Adjusting the biaxial strain in the (001) plane to reach a target density in MnCoNi3Pd3 (P-4m2)

We look for the biaxial strain in the (001) plane at which MnCoNi3Pd3 (P-4m2) has a density of 10.246 g/cm³. A result within 0.006 g/cm³ of this counts as a match. All runs use PBEsol in VASP. To answer this, we work with a short list of settings: -0.5, 0, +0.5 and +1 %. No other settings can be used for the runs.

We begin at 0 %. This first run gives 10.202 g/cm³.

At this point the result is too low. Here a basic fact helps us: stretching a crystal usually lowers its density. Following it, we choose -0.5 % for the next run and obtain 10.247 g/cm³.

This is close enough to the target of 10.246 g/cm³, so the search ends after two runs.

An interpolation between the runs places exactly 10.246 g/cm³ at roughly -0.489 %.